## Locating the strain along [0001] under uniaxial stress at which Si5Ge (P-3m1) attains a given maximum zone-centre phonon frequency without LO shift

For Si5Ge (P-3m1), the question is which strain along [0001] under uniaxial stress brings the maximum zone-centre phonon frequency without LO shift to 512.15 cm⁻¹, within 0.80 cm⁻¹. This is answered by calculations with PBEsol in GPAW. Runs are limited to -2, -1, 0, +1 and +2 %, and no intermediate settings are available.

We begin at 0 %, which gives 502.64 cm⁻¹. The value falls short of the target. Since one run alone does not indicate the direction, we try +1 % next and obtain 498.92 cm⁻¹. From the last two runs, a linear estimate puts the target at roughly -2.6 %. The run at -2 %, the nearest available setting, gives 512.66 cm⁻¹. With this, the target of 512.15 cm⁻¹ is met within the tolerance, and the search stops here.